The Debye temperature of ZnO (wurtzite) depends on the biaxial strain in the (0001) plane. Using PBEsol in Quantum ESPRESSO, we search for the setting that brings it to 391.17 K, within 0.60 K. Each run must use one of the following settings: -1, 0, +1 and +2 %.

The run at −1 % serves as a starting point and gives 382.78 K. An extreme setting was tried first. Its result falls short of the target, which leaves settings on one side only. Next: +1 %, with 391.32 K. The result falls within the tolerance, and the search stops after two runs.